Finding the pressure that gives La2HfPbO6 (R-3) a chosen effective hole mass

This section searches for the pressure that brings the effective hole mass of La2HfPbO6 (R-3) to 0.886 mₑ, to within 0.005 mₑ, using PBE calculations in VASP. Only the settings 0, 2, 4 and 8 GPa are available for runs.

A first run is made at 0 GPa. It gives 0.964 mₑ. The first run used a setting at one end of the available range, and its result was too high. Only settings on one side of it remain, so the next run uses 4 GPa, which gives 0.903 mₑ. The last step went the right way but not far enough, so the next run is at 8 GPa, further on. It gives 0.876 mₑ. Between 4 GPa and 8 GPa, two neighbouring settings, the result passes the target of 0.886 mₑ, yet neither run lands within the tolerance. The best available setting is 8 GPa, which gives 0.876 mₑ. Joining the two results with a straight line suggests about 6.5 GPa.